At which biaxial strain in the (100) plane does the density of Pt4SiGe3 (Pm) reach 13.421 g/cm³, within 0.020 g/cm³? Calculations with PBEsol in VASP answer this. Calculations are available only at 0, +1, +2 and +3 %.

A first run at +1 % yields 13.310 g/cm³.

0 % comes next and gives 13.429 g/cm³. It was chosen because the value so far is too low and stretching a crystal usually lowers its density. This meets the target of 13.421 g/cm³ within the tolerance after two runs.